### Tuning the mean nearest-neighbour distance of TaNbC2 (P-6m2) through the biaxial strain in the (0001) plane

At which biaxial strain in the (0001) plane does TaNbC2 (P-6m2) attain a mean nearest-neighbour distance of 2.2258 Å within 0.0010 Å? I address this question with LDA in the unnamed plane-wave code. I could only run calculations at -2.4, -1.6, -0.8 and 0 %, so the answer is restricted to these settings.

I start at 0 % and obtain 2.2410 Å.

At this point my result was too high. It is known that stretching a crystal usually moves its atoms apart, so the next setting I chose was -0.8 %, and it yielded 2.2334 Å.

The last two runs, joined by a straight line, put the target at roughly -1.60 %. At -1.6 %, the nearest available setting, I find 2.2264 Å.

This matches the target of 2.2258 Å within the tolerance, so I stopped the search after three runs.